Among 12 crystals that contain indium, is there one whose longitudinal speed of sound comes to 5.261 km/s, within 0.100 km/s? The longitudinal speed of sound of each candidate is worked out in turn, using PET-MAD-S 1.6 in UPET 0.3.1. The mean nearest-neighbour distance of every candidate is known from earlier calculations and is listed here.

| candidate | structure | mean nearest-neighbour distance (Å) |
|---|---|---|
| Ga2In4Sb3AsP2 | P1 | 2.5303 |
| AlInSbP | Pmm2 | 2.5264 |
| Y2InN3 | P-3m1 | 2.4007 |
| Al3In3Sb5P | P3m1 | 2.6691 |
| Al2In4SbP5 | Cm | 2.4858 |
| InAlN2 | R3m | 1.9522 |
| AlIn4P5 | R3m | 2.4946 |
| ScInN2 | C2/m | 2.2620 |
| Al3In2As3P2 | R3m | 2.4636 |
| AlInSbAs | Pmm2 | 2.5854 |
| ScInAg2S4 | I-4 | 2.4804 |
| Ga4InP5 | Cm | 2.3741 |

For crystals that contain indium, past results indicate that the mean nearest-neighbour distance and the longitudinal speed of sound tend to move in opposite directions. A larger mean nearest-neighbour distance therefore points to a lower longitudinal speed of sound, which informs the next choice.

The first candidate is Ga4InP5, with a longitudinal speed of sound of 5.617 km/s. The last result is too high. Going to a larger mean nearest-neighbour distance means Y2InN3, with 2.4007 Å, and its result is 6.640 km/s. Y2InN3 goes the wrong way, which shows that the mean nearest-neighbour distance alone does not decide the outcome. The search continues. Since the value is above the target, a crystal with a larger mean nearest-neighbour distance comes next. AlInSbAs, whose mean nearest-neighbour distance is 2.5854 Å, yields 4.255 km/s. A straight line through the last two results puts the target at a mean nearest-neighbour distance of about 2.5075 Å. The nearest of the remaining candidates is AlIn4P5, at 2.4946 Å, and it gives 5.062 km/s. Joining the last two results with a straight line gives a mean nearest-neighbour distance of about 2.4722 Å for the target, and among the remaining crystals ScInAg2S4 (2.4804 Å) lies nearest. Its result is 3.951 km/s. Contrary to the rule of thumb, ScInAg2S4 takes us further from the target, a reminder that the mean nearest-neighbour distance is not the whole story. We carry on. Since the value is below the target, a crystal with a smaller mean nearest-neighbour distance comes next. Al3In2As3P2, whose mean nearest-neighbour distance is 2.4636 Å, yields 5.248 km/s. With that result, the search has found its crystal, after six runs.